Finding the thickness of a film with (11-20) faces that gives Cd2TeSe (P3m1) a set electron affinity

At which thickness of a film with (11-20) faces would the electron affinity of Cd2TeSe (P3m1) come to 4.09 eV, within 0.03 eV? We answered this with PBE runs in Quantum ESPRESSO 7.5. Runs were possible only at 4.5, 6.8, 9.1 and 11.3 Å.

The search began at 11.3 Å, with a result of 4.22 eV. Because the first run, at an extreme setting, already gave a value that was too high, the search could only move in one direction. 6.8 Å came next and gave 3.94 eV.

The results at 6.8 Å and 11.3 Å bracketed the target. A run at 9.1 Å, between the two, gave 4.10 eV. This met the target of 4.09 eV within the tolerance after three runs in total.